Which of 15 crystals of space group Pmc2_1 has a density of 6.00 g/cm³, within 0.40 g/cm³? We calculate the density of one candidate at a time with PET-MAD-S 1.6 in UPET.

We already know the mean atomic mass for all candidates. Here are the values.

```
candidate  mean atomic mass (u)
GaNi2Bi                    99.0
Hg2SeS                    128.1
Y2MgGeSb                   79.3
CdZnS2                     60.5
TaWN2                      98.2
ScGaN2                     35.7
GaAlP2                     39.7
CaF2                       26.0
Zn2SeS                     60.4
PtIrSi2                   110.9
InAlN2                     42.5
TiPdSi2                    52.6
Zn2SO                      44.7
ZrHfSi2                    81.5
Pt2SiPb                   156.4
```

In earlier results for crystals of space group Pmc2_1, candidates whose mean atomic mass is higher mostly have a density that is higher. This guides which one the search tries.

The first candidate is PtIrSi2, and its density comes out at 12.55 g/cm³. That is too high, so we pick a crystal with a lower mean atomic mass: Zn2SO, with 44.7 u. It gives 4.86 g/cm³. A linear estimate places the target at a mean atomic mass of about 54.5 u. The candidate nearest to that is TiPdSi2, at 52.6 u, and it gives 5.94 g/cm³. The result meets the target of 6.00 g/cm³, so this crystal is the answer.